The target is a strain normal to the plane of 1.078 % for TaAlO4 (Pbcn), within 0.100 %, and the variable to adjust is the biaxial strain in the (010) plane. Each run was a calculation with PBEsol in the unnamed plane-wave code. In practice, runs were possible at the following settings and no others: -1.6, -0.8, +0.8 and +1.6 %.

I started at +1.6 %, which gives -1.232 %. It is known that a crystal that is stretched in a plane usually gets thinner across it. As the result up to this point was too low, this pointed towards +0.8 %, which gave -0.633 %. The last two runs, joined by a straight line, point to about -1.49 %. At -1.6 %, the closest setting to that, the value is 1.359 %. The target lies between the results at -1.6 % and +0.8 %, so the next run was at -0.8 %, between the two. It gives 0.664 %. Although 1.078 % falls between the results for the adjacent settings -1.6 % and -0.8 %, neither result is within the tolerance, so no suitable setting was found. The best available is -1.6 %, which gives 1.359 %. A linear estimate between the two places the target at about -1.28 %.